## Locating a crystal with a given density of states near the Fermi level among crystals that contain molybdenum

Among 10 crystals that contain molybdenum, the one with a density of states near the Fermi level of 0.68 states/eV per atom, within 0.06 states/eV per atom, is sought. The density of states near the Fermi level is calculated for one candidate at a time, with MS2 in GPAW 26.7.0.

Values of volume per atom from earlier calculations are available for all candidates. They are shown here.

| candidate | structure | volume per atom (Å³) |
|---|---|---|
| MoP | NiAs type | 14.39 |
| NbMo | CsCl type | 16.48 |
| WMo | CsCl type | 15.53 |
| TiMo | CsCl type | 15.62 |
| HfMo | CsCl type | 17.80 |
| MoP | WC type | 14.37 |
| MoN | WC type | 10.00 |
| Mo3Si | Fm-3m | 14.60 |
| WMo2 | I4/mmm | 15.53 |
| MoSi2 | I4/mmm | 13.41 |

For crystals that contain molybdenum, earlier results indicate that volume per atom and density of states near the Fermi level mostly rise together. The candidates are chosen with this in mind. The search begins with MoSi2. It gives 0.08 states/eV per atom. Too low a value is found. Next comes TiMo, whose volume per atom is larger, at 15.62 Å³. The result is 1.77 states/eV per atom. From a straight line through the last two results, about 14.19 Å³ is expected for the volume per atom. MoP (WC type) is nearest among those left, with 14.37 Å³. It gives 0.38 states/eV per atom. The target is placed at a volume per atom of about 14.64 Å³ by a straight line. The nearest candidate left is Mo3Si, with 14.60 Å³. It gives 0.67 states/eV per atom. The target of 0.68 states/eV per atom is met by this crystal. The search stops here.